At what share of Si replaced by Sn does the formation energy of Si3Ge3N8 (R-3m) come to −0.052 eV/atom, within a tolerance of 0.030 eV/atom? Calculations with PBE in the unnamed code are used to find out. Calculations for this entry are available only at 0, 33.3, 66.7 and 100 %.

The first run, at 0 %, gives −0.329 eV/atom. The opening run sat at the end of the available range and fell short of the target. Only one direction is left to try, so 66.7 % follows, with a result of 0.026 eV/atom. The target lies between the results at 0 % and 66.7 %, so the next run is at 33.3 %, between the two, and gives −0.061 eV/atom. This meets the target of −0.052 eV/atom within the tolerance, and the search is complete.